Which of the 14 crystals of space group I-4 that contain nitrogen reaches a maximum zone-centre phonon frequency without LO shift of 812 cm⁻¹, within 10 cm⁻¹, follows from calculations with PET-MAD-S 1.6 in UPET, run for one candidate at a time.

For each candidate, the volume per atom is already known from earlier calculations:

| candidate | volume per atom (Å³) |
|---|---|
| Si5PbN8 | 10.67 |
| Si5GeN8 | 9.81 |
| Zr5SiN8 | 13.25 |
| Zn2GaPN4 | 10.59 |
| GeSn5N8 | 14.36 |
| Hf5GeN8 | 12.90 |
| Hf5SiN8 | 12.80 |
| Ge5SnN8 | 11.88 |
| MgGeSn2N4 | 14.20 |
| TiSi5N8 | 10.06 |
| MgGa2GeN4 | 11.52 |
| Mg2SiSnN4 | 12.21 |
| Si5CN8 | 8.87 |
| HfGe5N8 | 11.92 |

The search relies on a trend from earlier results for crystals of space group I-4 that contain nitrogen: where the volume per atom is larger, the maximum zone-centre phonon frequency without LO shift is mostly lower.

1. Starting with Si5CN8, the search obtains 1001 cm⁻¹.
2. Since the value lies above the target, the search picks Ge5SnN8, whose volume per atom of 11.88 Å³ is larger. It gives 849 cm⁻¹.
3. The last two results, joined by a straight line, point to a volume per atom of about 12.61 Å³. Hf5SiN8 (12.80 Å³) lies nearest and gives 807 cm⁻¹.

This crystal is the one the search looks for, so the search stops here.